We sought the biaxial strain in the (100) plane at which the density of Mg3CoF8 (Cmmm) reaches 3.314 g/cm³ to within 0.008 g/cm³, using MACE-MPA-0 calculations in MACE. Runs are available at -1, 0, +1 and +2 % and at no other settings.

The first run was performed at -1 % and gave 3.427 g/cm³.

The current result was too high, and given that stretching a crystal usually lowers its density, the appropriate next setting was +1 %. This run returned 3.318 g/cm³.

With this value inside the tolerance, the search was concluded.